To locate the biaxial strain in the (100) plane at which Co3PdTe4 (P2/m) attains a mean nearest-neighbour distance of 2.5980 Å within 0.0020 Å, we performed MACE-MPA-0 calculations in MACE 0.3.16 at several settings. Within the present set of calculations, the setting can take only the values -3.6, -2.4, -1.2 and 0 %, and values in between are not accessible.

We begin at 0 %, where the calculation yields 2.6296 Å. As the current result is too high and stretching a crystal usually moves its atoms apart, the search continues on the side this indicates, with -2.4 %. That run gives 2.5981 Å. Since this falls inside the tolerance, the search ends, after two runs in total.